A target elastic constant C12 among crystals that contain sulfur

Among 8 crystals that contain sulfur, we look for an elastic constant C12 of 27.77 GPa, within 0.30 GPa. Calculations with HSE06+D3 in VASP 6.6.1 handle one candidate at a time.

Each candidate's volume per atom is already known from past calculations. The table gathers them in one place.

```
candidate  structure  volume per atom (Å³)
AlSnPS          P3m1                 24.75
AlSiPS          P3m1                 21.53
Zr2Se3S        P-3m1                 25.31
Zr2SeS3        P-3m1                 23.95
ScSiS3         P-31m                 21.84
ZrS2       CdI2 type                 23.19
CSO              R3m                 22.89
AlGePS          P3m1                 22.22
```

In earlier results for crystals that contain sulfur, those with a larger volume per atom mostly had a lower elastic constant C12. This rule shapes which candidate comes next. The first candidate is CSO. Its elastic constant C12 comes out at 3.48 GPa. This is below the target. A candidate with a smaller volume per atom should help, and AlSiPS has one, at 21.53 Å³. Its result is 30.75 GPa. Drawing a straight line through the last two results suggests a volume per atom of about 21.68 Å³. Next is ScSiS3, which comes nearest with 21.84 Å³. It returns 27.70 GPa. This crystal matches 27.77 GPa closely enough. The search is over.